Searching crystals of space group P1 that contain oxygen for a target bulk modulus

I looked for a crystal among 10 crystals of space group P1 that contain oxygen with a bulk modulus of 211 GPa, give or take 4 GPa. Each candidate was calculated in turn with PBEsol in VASP 6.6.1. I collected the formation energy of the candidates from earlier calculations in this table:

```
candidate,formation energy (eV/atom)
ZrTiSi2N4O2,-1.8333
ScInSiGeO7,-2.4899
SiGe3N4O2,-0.9446
Ta2SbAsO8,-2.2157
Ti3GeN4O2,-1.5651
YScSiGeO7,-2.9905
BPS3O,-0.7492
SiO2,-2.8481
TiGe3N4O2,-0.9527
ZrHf2SnO8,-3.1467
```

I chose the next candidate using a trend from earlier results for crystals of space group P1 that contain oxygen: where the formation energy is higher, the bulk modulus is mostly lower.

The search starts at YScSiGeO7, whose bulk modulus is 136 GPa.

Too low. I moved to ZrHf2SnO8, whose formation energy is lower at -3.1467 eV/atom, and got 211 GPa.

This crystal is the match, and the search is finished after two runs.